## Searching among crystals with the Heusler structure that contain silver for a given density

In this exercise, the density of 15 crystals with the Heusler structure that contain silver is calculated candidate by candidate with PET-OMAD-S in UPET 0.3.1, until one is found at 8.60 g/cm³ within 0.20 g/cm³.

For all candidates, the mean atomic mass is known in advance. The values are as follows.

```json
[
  {"candidate": "TiAgPd2", "mean atomic mass (u)": 92.14},
  {"candidate": "AgPd2Bi", "mean atomic mass (u)": 132.42},
  {"candidate": "Li2AgBi", "mean atomic mass (u)": 82.68},
  {"candidate": "Li2AgGe", "mean atomic mass (u)": 48.59},
  {"candidate": "Ca2AgAu", "mean atomic mass (u)": 96.25},
  {"candidate": "MgInAg2", "mean atomic mass (u)": 88.72},
  {"candidate": "YCdAg2", "mean atomic mass (u)": 104.26},
  {"candidate": "LiAg2Sn", "mean atomic mass (u)": 85.35},
  {"candidate": "CdAg2Au", "mean atomic mass (u)": 131.28},
  {"candidate": "LaMgAg2", "mean atomic mass (u)": 94.74},
  {"candidate": "Al2CuAg", "mean atomic mass (u)": 56.34},
  {"candidate": "ZrCdAg2", "mean atomic mass (u)": 104.84},
  {"candidate": "Cd2AgAu", "mean atomic mass (u)": 132.41},
  {"candidate": "MgCdAg2", "mean atomic mass (u)": 88.11},
  {"candidate": "YAg2Sn", "mean atomic mass (u)": 105.84}
]
```

Among crystals with the Heusler structure that contain silver, a higher mean atomic mass has mostly gone together with a higher density in earlier results. We use this tendency to choose among the candidates. The search starts at Al2CuAg, whose calculated density is 6.43 g/cm³. The value lies below the target, which points to a crystal with a higher mean atomic mass. For Li2AgBi, with 82.68 u, the result is 7.63 g/cm³. Joining the last two results by a straight line, we expect the target at a mean atomic mass of roughly 103.97 u. Among the candidates left, YCdAg2 (104.26 u) is nearest, and its result is 8.57 g/cm³. This crystal is therefore the one sought, and the search ends here.